The task here is to pick out, from 9 crystals that contain silicon, one with a band gap of 1.896 eV to within 0.200 eV. The band gap is calculated one crystal after another, using HSE06 in Quantum ESPRESSO. All structures come from an earlier relaxation with r2SCAN.

The mean atomic mass is already known for each candidate:

```
candidate             mean atomic mass (u)
Y2Si2O7 (C2/m)                          31
CaAgAuSiS4 (C2)                         63
LaYSi2O7 (C2)                           36
HfTiSi2S8 (I-4m2)                       45
CaMgSi2P4 (I-4)                         31
SiC (zinc blende)                       20
VIrSi (half-Heusler)                    90
CaAg2SiS4 (I222)                        52
TiSi2O6 (C2)                            22
```

Among crystals that contain silicon, a higher mean atomic mass has mostly gone with a smaller band gap in earlier results, so the search uses that as a guide. First candidate: TiSi2O6. Its band gap comes out at 6.124 eV. The result is above the target, so the next candidate should have a higher mean atomic mass. CaAgAuSiS4 has 63 u and comes out at 1.675 eV. The result is below the target, so the next candidate should have a lower mean atomic mass. CaAg2SiS4 has 52 u and comes out at 1.451 eV. Against the rule of thumb, CaAg2SiS4 moved away from the target. Mean atomic mass is a guide, not the whole story. As the value falls short of the target, the next candidate should have a lower mean atomic mass. This is HfTiSi2S8, at 45 u, which gives 1.808 eV. That matches the target of 1.896 eV, and the search is done after four runs.